Which of the crystals of space group R3 meets a target mean nearest-neighbour distance

Among 14 crystals of space group R3, one with a mean nearest-neighbour distance of 2.38 Å within 0.04 Å is the goal. We compute the mean nearest-neighbour distance candidate by candidate with PET-MAD-S 1.6 in UPET 0.3.1.

The table below lists the mean atomic mass of each candidate, which is already known.

```
candidate  mean atomic mass (u)
K6NbSbSe8                 67.56
Ti2ZnGeO6                 32.97
Al7As6P                   47.81
Zr3Si3N8                  33.57
Si7Sn                     39.41
InAu4Bi                  185.28
NaTi2BiO6                 42.37
Li2HfWS6                  56.86
Ge3Sn3N8                  49.01
K6NbAsSe8                 64.64
Au4SnSb                  171.39
Ta3MoO6                   73.48
K6NbPSe8                  61.89
PtBiSb                   175.27
```

For crystals of space group R3, earlier results link a higher mean atomic mass to a larger mean nearest-neighbour distance in most cases, and the search relies on this link.

The first candidate is K6NbAsSe8, and its mean nearest-neighbour distance is 2.72 Å.

Too high, so we pick a crystal with a lower mean atomic mass. The choice is Ti2ZnGeO6, at 32.97 u, which gives 1.93 Å.

The last two results, joined by a straight line, reach the target at a mean atomic mass of about 51.01 u. Next comes Ge3Sn3N8, the closest left at 49.01 u, which gives 1.89 Å.

The calculation for Ge3Sn3N8 departs from the target instead of approaching it. Other factors besides the mean atomic mass clearly play a part, and the search proceeds. Since the value is too low, the search moves to K6NbPSe8, whose mean atomic mass is higher at 61.89 u. Its result is 2.68 Å.

The linear estimate from the two latest results points to a mean atomic mass near 57.00 u. The closest remaining candidate is Li2HfWS6, at 56.86 u, which yields 2.36 Å.

This matches the target of 2.38 Å, and the search stops after five runs.